A target minimum direct gap among sheets that contain sulfur

Here the task is to find, among 11 sheets that contain sulfur, a crystal whose minimum direct gap is 0.658 eV, with a tolerance of 0.040 eV. Each candidate is calculated separately with PBE+D3(BJ), running VASP.

The table below lists the mean nearest-neighbour distance of every candidate, taken from earlier calculations.

| candidate | form | mean nearest-neighbour distance (Å) |
|---|---|---|
| Bi2SeS2 | 2 layers | 2.794 |
| WMo2Se2S4 | single layer | 2.429 |
| SnS2 | turned 180°, S over S | 2.582 |
| GaInS2 | turned 180°, S over In | 2.443 |
| NbBiSe2S2 | 2 layers | 2.524 |
| In2S3 | parallel, S over S | 2.583 |
| WSeS | parallel, S over W | 2.454 |
| Al2SeS | 2 layers | 2.383 |
| PtSeS | turned 180°, Se over Se | 2.443 |
| Mo3Te2S4 | single layer | 2.470 |
| HfPtS4 | single layer | 2.443 |

Among sheets that contain sulfur, a larger mean nearest-neighbour distance has mostly gone with a smaller minimum direct gap in earlier results, so I let that steer the search. To begin, I calculate WSeS and obtain a minimum direct gap of 1.271 eV. Too high, then. I move to SnS2, whose mean nearest-neighbour distance is larger at 2.582 Å, and get 1.718 eV. Contrary to what the rule of thumb suggests, SnS2 is further from the target than before. The mean nearest-neighbour distance alone does not settle the matter, so I go on. Since the value lies above the target, I choose a crystal with a larger mean nearest-neighbour distance. This is Bi2SeS2 (2.794 Å), which gives 0.633 eV. This is near enough to 0.658 eV, and I take this crystal as the one sought.